Setting the mean nearest-neighbour distance of V3Co (Pm-3n) by biaxial strain in the (110) plane

Calculations with r2SCAN+rVV10 in the unnamed plane-wave code are used to locate the biaxial strain in the (110) plane at which the mean nearest-neighbour distance of V3Co (Pm-3n) equals 2.3747 Å to within 0.0009 Å. Runs are available only at -2, -1, 0, +1 and +2 %.

A first calculation at +1 % yields 2.3719 Å. The result so far is too low. Since stretching a crystal usually moves its atoms apart, the next run uses +2 %, which gives 2.3741 Å. The value falls inside the tolerance, and the search ends here.